The task is to find, among 10 crystals that contain titanium, one whose elastic constant C13 is 152 GPa within 4 GPa. The elastic constant C13 comes from SevenNet-l3i5 calculations in SevenNet 0.13.0, run for one candidate at a time. The table lists the volume per atom for each candidate, as obtained in earlier calculations.

```
candidate   structure  volume per atom (Å³)
Ti3V3Al2C4       P3m1                11.893
LaTi2BiO6      P4/mmm                12.403
Ca3TiAs2C       P-6m2                22.820
TiTaNbSi3        I4mm                17.133
ZrTiNb2N4        P4mm                11.014
HfTiCrN3         P3m1                10.015
Ti6BiSb         P-6m2                18.251
Ti2NbCN2         P3m1                10.270
TiAlCuPt         P4mm                14.735
TiSi2SnC2        P3m1                15.327
```

Earlier results for crystals that contain titanium show that those with a larger volume per atom mostly have a lower elastic constant C13. That guides the choice of the next candidate. First up is Ca3TiAs2C. Its elastic constant C13 comes out at 45 GPa. That is too low, so the next pick has a smaller volume per atom: TiSi2SnC2, with 15.327 Å³. It gives 52 GPa. The last result lies below the target. Going to a smaller volume per atom, the choice is HfTiCrN3 with 10.015 Å³, giving 153 GPa. That is within the tolerance, so this crystal is the one being looked for.